# Screening of crystals of two elements for a target density

Among 11 crystals of two elements, which one reaches a density of 9.0 g/cm³ within 0.2 g/cm³? PBE calculations in VASP test one candidate at a time.

The table lists the known mean atomic mass of every candidate.

```
candidate	mean atomic mass (u)
Pt2Te (antifluorite)	173
Si3Se2 (R-3m)	48
Ga2F (R-3m)	53
BP (P6_222)	21
NbCu (rock salt)	78
Cd2O (P-3m1)	80
ZnTl2 (rutile)	158
Sb2C3 (P-3m1)	56
RbAl2 (P6_3/mmc)	46
ZnGe3 (Cu3Au type)	71
Al4Co (P4/nmm)	33
```

Among crystals of two elements, a higher mean atomic mass has mostly gone with a higher density in earlier results, and the search uses this as a guide. Starting with RbAl2, the result is 2.9 g/cm³. Too low, so the search moves to a higher mean atomic mass. The choice is Pt2Te, with 173 u, which gives 13.8 g/cm³. To lower the result, a crystal with a lower mean atomic mass is taken: Cd2O (80 u). Its result is 7.9 g/cm³. The result is too low. A crystal with a higher mean atomic mass follows, ZnTl2 at 158 u, and gives 8.7 g/cm³. The search ends without a match. From the results so far and the rule that guided the search, the wanted crystal should have a mean atomic mass between 158 u and 173 u, yet no untried candidate falls in that range. The closest result was 8.7 g/cm³, for ZnTl2.